**Screening crystals of space group P1 by effective hole mass**

Among 12 crystals of space group P1, we want one whose effective hole mass is 0.644 mₑ, within 0.050 mₑ. The effective hole mass comes from PBEsol calculations in GPAW, one crystal at a time.

The table below shows the band gap for each candidate. These values come from earlier calculations.

```
candidate	band gap (eV)
Li6Sb2SeS5	1.9
GeSnTeS3	1.2
Cd4SiGe3As4P4	0.5
Ba3SrSn4O8	1.5
LiZnPTeSe3	1.1
Ge2Se3S	1.5
Rb2ZnCdH4I6O2	2.7
BaPb2As2O8	3.2
Al5InAs3P3	1.4
Be2SiGeAsP3	0.6
Be2SiGeAs2P2	0.6
Mg2Ag4Ge2Te5S3	0.4
```

Which candidate comes next? For crystals of space group P1, earlier results help. A larger band gap there mostly means a larger effective hole mass.

1. For Ge2Se3S, the first candidate, the effective hole mass is 2.747 mₑ.
2. Too high. We move to a smaller band gap and choose Mg2Ag4Ge2Te5S3, whose band gap is 0.4 eV. The result is 0.297 mₑ.
3. The result is too low. Next comes a crystal with a larger band gap. We take Be2SiGeAsP3 (0.6 eV) and get 0.260 mₑ.
4. Against the rule of thumb, Be2SiGeAsP3 moves us away from the target. The band gap is clearly not all that counts. The search continues. To raise the value, the search moves to a larger band gap and takes LiZnPTeSe3 (1.1 eV), which gives 0.631 mₑ.

This is the crystal we were looking for.